With LDA in VASP 6.6.1, the density of 15 crystals of two elements is calculated in turn to find one within 0.3 g/cm³ of 8.5 g/cm³. Known values of mean atomic mass for the candidates:

| candidate | mean atomic mass (u) |
|---|---|
| PdSn2 (fluorite) | 114.6 |
| Al2Ru (antifluorite) | 51.7 |
| NbRe2 (I4/mmm) | 155.1 |
| BP (R-3m) | 20.9 |
| LiMg (CsCl type) | 15.6 |
| Hf5Si3 (P6_3/mcm) | 122.1 |
| TiSi (zinc blende) | 38.0 |
| GdN (rock salt) | 85.6 |
| Ni4B3 (C2/c) | 38.2 |
| LaGe2 (P6/mmm) | 94.7 |
| Mg2Sb (antifluorite) | 56.8 |
| SnO2 (P6_3/mmc) | 50.2 |
| NiCu (C2/m) | 61.1 |
| Cu5Ag3 (I4/mmm) | 80.2 |
| MgTe (zinc blende) | 76.0 |

Earlier results for crystals of two elements show that those with a higher mean atomic mass mostly have a higher density. This guides the choice. The first result, for BP, is 3.0 g/cm³. The value is too low, so MgTe is tried next for its higher mean atomic mass of 76.0 u. It gives 3.9 g/cm³. That is too low, so a crystal with a higher mean atomic mass comes next: PdSn2, with 114.6 u. It gives 8.7 g/cm³. The search therefore ends here with the crystal sought.